rev-vdW-DF2 calculations in VASP 6.6.1 are used to find the share of S replaced by Se at which HgS (Pnma) has a lattice parameter a of 7.35 Å, to within 0.01 Å. Runs are limited to 0, 25, 50, 75 and 100 %.

Run 1 at 100 % yields 7.58 Å.

With the first run at one end of the range and its value too high, there is only one direction left to search. 75 % comes next and yields 7.50 Å.

On a straight line through the last two runs, the target falls at about 28 %. The run at 25 %, closest to that, gives 7.36 Å.

This meets the target within the tolerance, and no further runs are needed.